Which of 16 crystals that contain germanium has a minimum direct gap of 1.44 eV, within 0.08 eV? I calculated the minimum direct gap for one candidate at a time, using HSE06 in VASP 6.6.1. The structures used here were relaxed beforehand with r2SCAN+rVV10.

The table gives the known mean atomic mass of each candidate.

| candidate | mean atomic mass (u) |
|---|---|
| GeSe (Pnma) | 75.80 |
| ScInGe2Te5 (P3m1) | 104.78 |
| InGe2BiS5 (P3m1) | 69.93 |
| GeS (Pnma) | 52.34 |
| ScGeBi3S7 (P3m1) | 80.75 |
| GeAs4Te6S (P-3m1) | 97.50 |
| GeSiC2 (R3m) | 31.18 |
| GaGeTe3 (P-31m) | 105.03 |
| GeTe (Pnma) | 100.11 |
| GeBi2Se4 (R3m) | 115.21 |
| InGe2SbSe5 (P3m1) | 86.30 |
| Ge2Sb4Te7Se (Pm) | 114.61 |
| TiGeO3 (R-3) | 33.70 |
| Ge4Te3Se (Pmc2_1) | 94.04 |
| GeSb2Se4 (R3m) | 90.29 |
| Ge2TeSe (P2_1/m) | 87.96 |

Earlier results for crystals that contain germanium point to a rule that holds for most of them: a higher mean atomic mass goes with a smaller minimum direct gap. The candidates were picked on that basis.

I started with GaGeTe3. Its minimum direct gap comes out as 0.76 eV.

Too low. I moved to a lower mean atomic mass with ScGeBi3S7 (80.75 u), which gives 1.42 eV.

This is the crystal I was looking for, so the search ends here.